### Lattice parameter a of TiWTe3Se (P3m1) as a function of pressure

The question is: what pressure brings the lattice parameter a of TiWTe3Se (P3m1) to 3.52 Å, to within 0.01 Å? The calculations use rev-vdW-DF2 in VASP 6.6.1. Runs can be done at 0, 1, 2 and 3 GPa, and at no other setting.

We start at 2 GPa. The result is 3.54 Å. The next run uses 3 GPa and gives 3.52 Å. This choice follows from two facts: the value so far is too high, and pressure usually shortens the lattice parameters. This lies within the tolerance around the target, and the search is complete after two runs.